We looked for a crystal among 11 crystals that contain gallium whose band gap is 2.233 eV, with a tolerance of 0.100 eV. Each candidate was calculated in turn with LDA in CP2K. We did not relax the structures in this step. They had already been relaxed with PBE.

We already have the mean atomic mass for all candidates. It is given in the following table.

```json
[
  {"candidate": "AlGaBN3 (P3m1)", "mean atomic mass (u)": 25},
  {"candidate": "AlGa3In3BN8 (Cm)", "mean atomic mass (u)": 44},
  {"candidate": "Al3Ga3AsP5 (Pmm2)", "mean atomic mass (u)": 43},
  {"candidate": "RbGaSiO4 (P6_3)", "mean atomic mass (u)": 35},
  {"candidate": "AlGa3In2N6 (C2/m)", "mean atomic mass (u)": 46},
  {"candidate": "GaInCdO4 (Imma)", "mean atomic mass (u)": 52},
  {"candidate": "GaInAs2 (Cm)", "mean atomic mass (u)": 84},
  {"candidate": "GaAl3N4 (P3m1)", "mean atomic mass (u)": 26},
  {"candidate": "ScGa2BN4 (Pm)", "mean atomic mass (u)": 31},
  {"candidate": "Al3Ga2BAs6 (P3m1)", "mean atomic mass (u)": 57},
  {"candidate": "Sc6GaInN8 (Fmm2)", "mean atomic mass (u)": 35}
]
```

To pick candidates, we used a trend from earlier results for crystals that contain gallium. There, a higher mean atomic mass mostly comes with a smaller band gap.

First we calculated GaInCdO4: 0.859 eV. Since this is too low, the next candidate should have a lower mean atomic mass. We chose Sc6GaInN8 (35 u) and got 1.182 eV. This is lower than we want, so we went to AlGaBN3, whose mean atomic mass of 25 u is lower. We get 3.243 eV. Drawing a straight line through the two latest results, we expect the target near a mean atomic mass of 30 u. The closest remaining candidate is ScGa2BN4 at 31 u, which gives 2.244 eV. This crystal fits the target of 2.233 eV, and the search ends after four runs.